The task is to pick from 12 crystals of space group Cm that contain sulfur the one whose effective electron mass is 0.135 mₑ, to within 0.006 mₑ. Each candidate in turn is calculated with PBEsol, using VASP.

Earlier calculations give the band gap of each candidate:

```
candidate       band gap (eV)
MgCd5SeS5                1.20
Mg2Cd2SeS3               1.76
MgCd4HgSe3S3             0.68
Ag2HgSiTe3S              0.31
Ge2Bi2S5                 0.43
Zn3Cd5S8                 1.26
Mg3Zn6Cd3Se8S4           1.14
Mg6TeSe2S3               1.92
ZnCd3Te2SeS              0.49
CaCu2SnSe3S              0.40
Mg7ZnTeSeS6              1.50
Cd6TeSe4S                0.33
```

Earlier results for crystals of space group Cm that contain sulfur link the two properties: a larger band gap usually means a larger effective electron mass. We use this to choose. MgCd4HgSe3S3 is tried first. Its effective electron mass is 0.084 mₑ. The value is too low. Next comes MgCd5SeS5, whose band gap is larger, at 1.20 eV. It gives 0.136 mₑ. The target was 0.135 mₑ, and this crystal meets it. We stop after two runs.